For BiTe (zinc blende), the volume per atom is varied until the pressure is 1.4 GPa within 0.2 GPa. Each run is a PBEsol calculation in VASP. Calculations are available at 42.677, 43.341, 44.244, 45.148, 46.05 and 47.547 Å³ and at no other settings.

Starting at 45.148 Å³: 0.0 GPa. Next run: 44.244 Å³, chosen because the value is too low and a smaller volume means a higher pressure. It gives 0.6 GPa. A straight line through the last two runs reaches the target at about 43.04 Å³. The nearest available setting is 43.341 Å³, which gives 1.4 GPa. The search ends with this run, as the result lies within the tolerance.